Among 9 crystals of the NiAs type, we searched for one with a volume per atom of 15.9 Å³ to within 0.3 Å³. Each candidate was calculated in turn with PET-OMAD-S as implemented in UPET 0.3.1.

For all candidates, the mean atomic mass is known in advance, as listed below.

```
candidate  mean atomic mass (u)
AlP                        29.0
OsSi                      109.2
CdSe                       95.7
SiSn                       73.4
BP                         20.9
NiSb                       90.2
PdBi                      157.7
GaP                        50.3
InP                        72.9
```

The search is guided by a trend seen in earlier results for crystals of the NiAs type. In these, a higher mean atomic mass is mostly accompanied by a larger volume per atom.

The first calculation, for InP, gave 20.7 Å³.

With the result above the target, we turned to AlP, whose mean atomic mass of 29.0 u is lower. It yielded 15.9 Å³.

It is therefore the crystal that was looked for. The search required two runs.